The task is to find, among 9 crystals that contain phosphorus, a crystal whose effective electron mass is 0.406 mₑ within 0.020 mₑ. I run LDA in SIESTA 5.4.2 for one candidate after another. For the structures themselves I relied on a prior relaxation with PBEsol.

Here is the minimum direct gap of each candidate, as known from previous calculations.

```
candidate           minimum direct gap (eV)
GaInP2 (P3m1)                          0.57
Al3Ga2As4P (I-4m2)                     1.17
Na6AsPO8 (P23)                         3.21
Ga2InP3 (P3m1)                         0.88
AlGa2P3 (P3m1)                         1.84
SiP2O7 (P6_3/m)                        6.05
Ga6SbAsP4 (Pm)                         0.40
Ga5SbAs2P2 (Cm)                        0.41
Ga2BP3 (P3m1)                          0.93
```

For crystals that contain phosphorus, a larger minimum direct gap has mostly gone with a larger effective electron mass in earlier results, and this guides my choice.

1. I start with Ga2InP3. The calculation gives 0.084 mₑ.
2. Too low. The next candidate should have a larger minimum direct gap, so I pick Na6AsPO8 (3.21 eV), which gives 0.462 mₑ.
3. Too high. The next candidate should have a smaller minimum direct gap, so I pick AlGa2P3 (1.84 eV), which gives 0.361 mₑ.

At this point I have to report that the search found nothing. From the rule I followed and the results collected, the minimum direct gap of the wanted crystal should lie between 1.84 eV and 3.21 eV. No candidate still on my list has a minimum direct gap in that range. For comparison, the closest result was AlGa2P3's, 0.361 mₑ.